Share of C replaced by Si as a control on the volume per atom of C (diamond)

We sought the share of C replaced by Si at which the volume per atom of C (diamond) reached 12.1 Å³ to within 0.7 Å³, using PET-OMAD-S calculations in UPET 0.3.1. Runs were possible only at 0, 25, 62.5, 87.5 and 100 %.

A first run at 87.5 % gave 17.2 Å³. Too high, with no direction known from one run: the next run was at 25 % and gave 7.9 Å³.

From a straight line through the last two points, the target lay at about 53 %. The run at 62.5 %, the nearest setting, gave 12.5 Å³. This met the target of 12.1 Å³ within the tolerance after three runs in total.